Cd2SeS (P-4m2): finding the share of Cd replaced by Zn that gives the wanted lattice parameter a

Which share of Cd replaced by Zn brings the lattice parameter a of Cd2SeS (P-4m2) to 4.2951 Å, give or take 0.0200 Å? The calculations below, done with PBE in VASP, settle it. As for the grid, it covers 0, 25, 50, 75 and 100 % and nothing in between, since no other settings could be run.

Starting at 25 %, the result is 4.2059 Å. To see which way to go from a value that is too low, a second run at 0 % is needed. It gives 4.2887 Å. That matches 4.2951 Å within tolerance, so the search is done.